The question addressed here is which strain along [100] under uniaxial stress gives ZrTa2C3 (I4/mmm) a transverse strain of 0.48 %, with a tolerance of 0.06 %. The answer is obtained from PBEsol calculations in VASP 6.6.1. The set of admissible settings is restricted to -2.4, -1.2, +1.2 and +2.4 %.

At -2.4 %, the starting point, the calculation returns 0.59 %. At this stage the result is too high. It is known that a crystal that is stretched in one direction usually shrinks across it. The search therefore moves to +1.2 %, where the calculated value is -0.29 %. The target is enclosed by the runs at -2.4 % and +1.2 %. A calculation at -1.2 %, which lies between them, gives 0.29 %. Since -2.4 % and -1.2 % are neighbours and their results fall on either side of 0.48 % without meeting the tolerance, no further setting remains to be tried. Of the two, -2.4 % comes closest, with 0.59 %. Interpolating linearly gives an estimate of about -2.0 %.